The biaxial strain in the (10-10) plane at which MgZn5O6 (P31m) reaches the density I was after

My question here is simple: what biaxial strain in the (10-10) plane brings the density of MgZn5O6 (P31m) to 4.91 g/cm³, give or take 0.01 g/cm³? To find out, I ran PBE calculations in VASP 6.6.1. Only the following settings could be computed: -1, 0, +1 and +2 %.

My first run, at 0 %, gives 5.00 g/cm³. So far the value was too high. It is well established that stretching a crystal usually lowers its density, so the next setting to try was +1 %, and it gave 4.96 g/cm³. The linear estimate from the last two runs is about +2.2 %. The nearest setting I can use is +2 %, which gives 4.91 g/cm³. Since this is within the tolerance, there was no need for another run.